**Adjusting the biaxial strain in the (0001) plane to reach a set minimum direct gap in WMoTe4 (P-6m2)**

To establish the biaxial strain in the (0001) plane that gives WMoTe4 (P-6m2) a minimum direct gap of 1.42 eV (tolerance 0.01 eV), a series of HSE06@PBE calculations was performed with GPAW. The crystal structures used in these calculations had previously been relaxed with rev-vdW-DF2. Runs are available at 0, +0.5, +1 and +1.5 % and at no other settings.

The first calculation, at 0 %, gave 1.47 eV.

An extreme setting was used for the first run, and its value exceeded the target. The remaining candidates therefore all lay to one side of it. Moving to +0.5 % gave 1.42 eV.

The result is within the tolerance, and no further runs were needed. In total the search took two runs.